Finding the biaxial strain in the (001) plane at which Ag2HgI4 (I-4) reaches a target volume per atom

We determine at what biaxial strain in the (001) plane the volume per atom of Ag2HgI4 (I-4) comes to 36.786 Å³ within a tolerance of 0.070 Å³. The calculations are carried out with GFN1-xTB in tblite. Only the settings -1.2, 0, +1.2 and +2.4 % are admissible in the runs, which means that the search proceeds over these values alone.

A first calculation at +1.2 % gives a value of 37.669 Å³. As the current result is too high and stretching a crystal usually gives it more volume, the search continues on the side this indicates, with 0 %. That run gives 37.203 Å³. Fitting a straight line to the last two results suggests a setting of about −1.1 %. The run at −1.2 %, which is closest to this estimate, gives 36.763 Å³. Since this falls inside the tolerance, the search ends, after three runs in total.

For reference, all runs are summarized below in the order in which they were made.

```
strain (%)  volume per atom (Å³)
1.2                       37.669
0                         37.203
−1.2                      36.763
```